### The share of Te replaced by Se at which CdSnPbTe3 (Cm) reaches a given lattice parameter a

The runs below search for the share of Te replaced by Se that gives CdSnPbTe3 (Cm) a lattice parameter a of 18.751 Å, allowing 0.050 Å either way. They were done with PBEsol in VASP. Within this data set, results can only be looked up at 0, 33.3, 66.7, 83.3 and 100 %.

Starting at 0 %, the calculation gives 19.283 Å.

The search started at one end of the available settings. That first value is too high, so the remaining candidates all lie on one side, and 33.3 % comes next. Its result is 18.727 Å.

That lies close enough to the target of 18.751 Å, so no further runs are needed.

An interpolation between the runs puts the setting for exactly 18.751 Å at about 31.9 %.